The aim is to find the pressure at which the lattice parameter a of CaZn2 (Imma) reaches 4.4597 Å, to within 0.0030 Å. Calculations with PBEsol in GPAW are used for this. No settings other than 0, 1, 2 and 3 GPa are available for calculation.

The first run, at 0 GPa, gives 4.5021 Å. 1 GPa is chosen next because the value is too high and pressure usually shortens the lattice parameters. It gives 4.4794 Å. A straight line through the last two runs reaches the target at about 1.9 GPa. The nearest available setting is 2 GPa, which gives 4.4583 Å. That is close enough to 4.4597 Å, and the search finishes here.